The target was a density of states near the Fermi level of 0.477 states/eV per atom for Na3In (I4/mmm), with a tolerance of 0.005 states/eV per atom, and the setting to find was the pressure. All runs used PBEsol in GPAW 26.7.0. The set of settings open to calculation was 0, 2, 4 and 6 GPa, and nothing else.

My first run was at 6 GPa. It gave 0.456 states/eV per atom. The result from the first run, made at an end setting, was too low. Because no setting existed past that end, the search could only continue in one direction, and 4 GPa gave 0.477 states/eV per atom. With that run inside the tolerance, the search was complete after two runs.